## TiSiO4 (P2): share of Ti replaced by Zr needed for a given mean nearest-neighbour distance

At which share of Ti replaced by Zr does TiSiO4 (P2) have a mean nearest-neighbour distance of 1.693 Å? Tolerance 0.002 Å. Runs use PBE+U in VASP 6.6.1. Settings are limited to 0, 33.3, 66.7 and 100 %. Other values cannot be run.

At 0 % the value is 1.688 Å. The first run used the setting at one end of the range. Its value was too low. Only settings on one side are left, so 33.3 % is next. It gives 1.694 Å. That is within the tolerance. We stop here. For exactly 1.693 Å, interpolation gives about 27.8 %.